The aim is a mean nearest-neighbour distance of 3.11 Å for LuMg6Sc (P-6m2), with a tolerance of 0.01 Å. The required shear strain between [11-20] and [0001] is located by a series of rVV10 calculations in VASP 6.6.1. The settings considered here are restricted to 0, +1.8, +3.6 and +5.4 %.

The search is begun at 0 %, where 3.16 Å is found.

Since the result at the outermost setting already exceeded the target, only settings on one side were left. The calculation was then repeated with +1.8 %, which gave 3.14 Å.

Although the value moved toward the target, it did not reach it, and the search is continued at +3.6 %, which gives 3.11 Å.

The search ends at +3.6 %, which gives 3.11 Å and satisfies the target, after three runs.

The calculations are summarised below in the order of their execution.

| strain (%) | mean nearest-neighbour distance (Å) |
|---|---|
| 0 | 3.16 |
| 1.8 | 3.14 |
| 3.6 | 3.11 |